Calculations with PBEsol in Quantum ESPRESSO were performed for one candidate at a time, to identify which of 10 films with (100) faces has an ionisation energy of 4.468 eV within 0.100 eV.

The band gap of each candidate, taken from earlier calculations, is listed below.

```
candidate       crystal structure             film  band gap (eV)
SnO2(100)                P4_2/mnm            7.2 Å           1.62
ZnCl2(100)                 Pna2_1           12.8 Å           3.19
Pb2SeS(100)                P4/nmm            6.4 Å           0.53
Ba2PbAs2(100)              Cmc2_1            8.9 Å           0.79
Cd2HgSe2S(100)               Imm2            4.3 Å           1.50
GaAl3N4(100)               Pmn2_1            6.3 Å           2.54
CdPbS2(100)                Pmn2_1            7.7 Å           1.58
Zn6Te5Se(100)                  C2            6.4 Å           1.54
Mg5TeS4(100)                I-4m2            4.1 Å           1.24
Si5C(100)                   I-4m2  5.3 Å, H-capped           0.20
```

Among films with (100) faces, a larger band gap has mostly gone with a higher ionisation energy in earlier results, and the selection was made accordingly. Starting with SnO2(100), the ionisation energy comes out as 8.009 eV. To lower the result, a candidate with a smaller band gap was selected: Si5C(100), with 0.20 eV. It gives 4.101 eV. From a straight line through the previous two results, the target corresponds to a band gap of about 0.33 eV. Pb2SeS(100), at 0.53 eV, is nearest among those left. Its result is 4.520 eV. This crystal is the one sought, and the search ends after three runs.